The task is to find the strain along [1-100] under uniaxial stress at which GaSe (R3m) has a minimum direct gap of 0.61 eV, within 0.02 eV. The runs use LDA in CP2K. Only the following settings are available: -2, -1, 0, +1 and +2 %.

At 0 %, the first run gives 0.73 eV.

The result lies above the target. To find the direction, a second run is made at +2 %: 0.52 eV.

The straight line through the last two points meets the target near +1.1 %. Next, then, is +1 %, with 0.62 eV.

Here the result meets the target of 0.61 eV within the tolerance, and the search is finished.